The task is to locate the share of In replaced by Al for which the longitudinal speed of sound of In4SbAsP2 (Pmm2) equals 6.0 km/s, with a tolerance of 0.1 km/s. All runs use PET-MAD-S 1.6+D3(BJ) in UPET. Runs can be carried out at 0, 25, 50, 75 and 100 %, and at no other settings.

The search begins at 0 %, where the result is 4.2 km/s. Because the opening run at the extreme end of the range already produced a value below the target, the search could move in one direction only. At 25 % the result was 4.5 km/s. The last step moved in the right direction but not far enough. A run further on, at 75 %, gives 5.4 km/s. Further along in the same direction, at 100 %, the calculation gives 6.0 km/s, as the previous step was too short. That value is acceptable, and the search is complete.